The task: among 10 crystals of space group P-3m1, find one with a volume per atom of 22.8 Å³, give or take 0.5 Å³. Each candidate is calculated separately with LDA, using SIESTA 5.4.2. The candidates and their known mean atomic mass are as follows.

```
candidate	mean atomic mass (u)
Al5Cu	33
SrCu2As2	73
Ba3CaTa2O9	64
ZrTiSe4	76
MgCdTe2	98
Ti3Ta3Al2C4	66
Sc2GaN3	34
TiAg	78
Mg2In2Te2S3	70
Y3InAg2	100
```

For crystals of space group P-3m1, earlier results show the mean atomic mass and the volume per atom mostly rising together, so a higher mean atomic mass suggests a larger volume per atom. That guides our choice.

First up is SrCu2As2, with a result of 19.7 Å³. This is too low, so a crystal with a higher mean atomic mass is chosen next: TiAg, with a mean atomic mass of 78 u. It gives 16.1 Å³. This time the rule of thumb failed: TiAg took us further from the target. The mean atomic mass alone does not decide the outcome. Since the result is too low, Y3InAg2 comes next. Its mean atomic mass of 100 u is higher. The calculation gives 22.8 Å³. This crystal meets the target, and we have found it after three runs.